The question is simple: for which share of In replaced by Al does the mean nearest-neighbour distance of ScIn3O6 (R3) come to 1.952 Å, within a margin of 0.010 Å? Calculations with PBEsol in VASP supply the answer. Any answer has to come from a short list, since runs are available at 0, 33.3, 50, 83.3 and 100 % and nowhere in between.

At 0 %, the starting point, the result is 2.104 Å. The search began at an extreme setting, and the result came out too high. That leaves settings on one side only. Trying 50 % next gives 1.956 Å. The result is within the tolerance, so the search finishes after two runs.